The target was an elastic constant C33 of 624.4 GPa, within 30.0 GPa, and the candidates were 10 crystals of space group P6_3/mmc that contain boron. I calculated them one at a time with PBEsol in the unnamed code.

I started from the formation energy values that earlier calculations had produced for the candidates:

```
candidate	formation energy (eV/atom)
OsB2	-0.23
Zr2RuB	-0.23
CrB2	-0.46
Ti2InB	-0.41
Ca3BPO3	-2.42
Sr3BPO3	-2.39
MoB2	-0.49
Ti2AlB	-0.36
Ba3BPO3	-2.32
Pb3BPO3	-1.12
```

I relied on a trend seen in earlier results for crystals of space group P6_3/mmc that contain boron: a higher formation energy mostly came with a higher elastic constant C33. The search began with Pb3BPO3, for which I got 44.1 GPa. Since the value was too low, I went for OsB2, with a higher formation energy of −0.23 eV/atom. It came out at 910.4 GPa. A linear estimate from the previous two results put the target at a formation energy near −0.52 eV/atom. Next was MoB2, whose formation energy of −0.49 eV/atom was the closest left, and it came out at 707.6 GPa. No untried candidate had a formation energy between −1.12 eV/atom and −0.49 eV/atom, which is where the results and the search rule placed the crystal we were after. I closed the search at that point. The closest value came from MoB2, at 707.6 GPa.